Matching the volume per atom of AlCu (C2/m) to a target by changing the strain along [001] under uniaxial stress

We search for the strain along [001] under uniaxial stress that brings the volume per atom of AlCu (C2/m) to 14.01 Å³ ± 0.02 Å³. All runs use r2SCAN in VASP 6.6.1. The choice of setting is limited to 0, +1.5, +3 and +4.5 %.

A first calculation at 0 % yields 13.67 Å³.
So far the value is too low. We know that stretching a crystal usually gives it more volume. The search therefore moves to +3 % and obtains 13.90 Å³.
Drawing a straight line through the last two results gives about +4.4 %. At +4.5 %, the nearest setting, the result is 14.02 Å³.
At +4.5 %, the result of 14.02 Å³ lies within tolerance of the target. The search ends here.

Runs, in the order they were made:

```
strain (%)  volume per atom (Å³)
0                          13.67
3                          13.90
4.5                        14.02
```